This section searches 11 crystals that contain lanthanum for a Young's modulus of 87.0 GPa, with a tolerance of 5.0 GPa. The calculations use MACE-MPA-0 in MACE and proceed candidate by candidate. The table below lists the mean nearest-neighbour distance of each candidate, as known from earlier calculations.

```
candidate    structure  mean nearest-neighbour distance (Å)
La2CoNiTe6         R-3                                 2.79
La2Br3Cl3          P-3                                 2.98
La2YAlO6          Amm2                                 2.14
La5YTa2O14        C2/m                                 2.17
La3Au3As4        I-43d                                 2.84
Ba2La2CuO6      I4/mmm                                 2.25
LaYCu2Te2O2       P4mm                                 2.49
SrLaSi4           P2/c                                 2.62
KLaCr2O6        P4/mmm                                 2.10
LaSmCuO4          I4mm                                 2.19
RbLaGe2O6       P4/mmm                                 2.09
```

Among crystals that contain lanthanum, a larger mean nearest-neighbour distance has in earlier results mostly gone together with a lower Young's modulus. The search draws on this tendency.

The first candidate is La3Au3As4. Its Young's modulus comes out as 65.8 GPa.

The result falls short of the target. We therefore turn to La2CoNiTe6, whose mean nearest-neighbour distance of 2.79 Å is smaller. Its value is 50.3 GPa.

Against the rule of thumb, La2CoNiTe6 lies further from the target than before. The mean nearest-neighbour distance is therefore not the only influence. The search goes on. The next candidate, SrLaSi4, has a smaller mean nearest-neighbour distance of 2.62 Å, since the last result was too low. It gives 87.1 GPa.

The result falls within the tolerance around the target. This crystal is therefore the one looked for, found after three runs.